The target is a density of states near the Fermi level of 2.065 states/eV per atom ± 0.020 states/eV per atom. Among 9 films with (0001) faces that contain titanium, candidates are calculated one by one using PBEsol (unnamed code). The mean nearest-neighbour distance of the candidates, known from previous calculations, is listed below.

```
candidate         crystal structure                     film  mean nearest-neighbour distance (Å)
TiNbSi4(0001)                     –   9 Å, Ti at the surface                                 2.56
TiFeO3(0001)                    R-3                    9.2 Å                                 1.89
Ti4Al3(0001)                 P6_3/m                   11.2 Å                                 2.71
Ti20Al9In6(0001)                  –  11 Å, In at the surface                                 2.72
Ti3Mn3Sn2(0001)                   –   8 Å, Ti at the surface                                 2.53
Ti2O3(0001)                    R-3c                    6.9 Å                                 1.91
Ti20Al9Ga6(0001)                  –  11 Å, Ga at the surface                                 2.71
Ti20Al9Si6(0001)                  –  11 Å, Si at the surface                                 2.64
Ti(0001)                        hcp                    6.9 Å                                 2.76
```

Candidates are ordered using a trend found earlier for films with (0001) faces that contain titanium, in which a larger mean nearest-neighbour distance mostly goes with a higher density of states near the Fermi level.

For Ti3Mn3Sn2(0001), the first candidate, the calculated density of states near the Fermi level is 0.944 states/eV per atom. The last value lies below the target. Moving to a larger mean nearest-neighbour distance, Ti(0001) (2.76 Å) is calculated, and 2.068 states/eV per atom is obtained. This is the crystal that was sought, and the search ends.